# Which of the crystals of space group Pm-3m reaches a given effective electron mass

To find a crystal with an effective electron mass of 0.244 mₑ, within 0.010 mₑ, candidates from a set of 11 crystals of space group Pm-3m are calculated one by one. The calculations use LDA in SIESTA.

Previous calculations provide the band gap of each candidate. They are summarised in the table below.

| candidate | band gap (eV) |
|---|---|
| Mg3H3N | 3.3 |
| Ca3SnTe4 | 0.4 |
| CaMg3Se4 | 1.5 |
| Mg3PH3 | 2.1 |
| Mg3SbH3 | 1.3 |
| BaSr3F8 | 6.5 |
| Ba3SrF8 | 6.4 |
| Na4H3Cl | 3.2 |
| BaSr3Cl8 | 5.3 |
| Na4H3I | 2.8 |
| Ba3SrTe4 | 1.8 |

Within crystals of space group Pm-3m, previous results show a link between the two properties: a larger band gap mostly means a larger effective electron mass. The next candidate is chosen with this in mind.

The search begins with Ca3SnTe4, which gives 0.079 mₑ. To bring the result up, the search picks a crystal with a larger band gap: Na4H3Cl (3.2 eV). It gives 0.439 mₑ. By a linear estimate from the last two results, the target corresponds to a band gap near 1.7 eV. The closest remaining candidate is Ba3SrTe4 (1.8 eV), which yields 0.287 mₑ. A linear estimate from the last two results places the target near a band gap of 1.4 eV. The closest remaining candidate is Mg3SbH3, at 1.3 eV. It gives 0.217 mₑ. Drawing a straight line through the last two points gives a band gap of roughly 1.5 eV for the target, and the nearest remaining candidate, CaMg3Se4 (1.5 eV), yields 0.269 mₑ. The closest result in this search was 0.269 mₑ, for CaMg3Se4. According to the results and the rule used to choose candidates, the wanted crystal would need a band gap between 1.3 eV and 1.5 eV. Among the candidates not yet tried, none lies in that range, so the search closes without a match.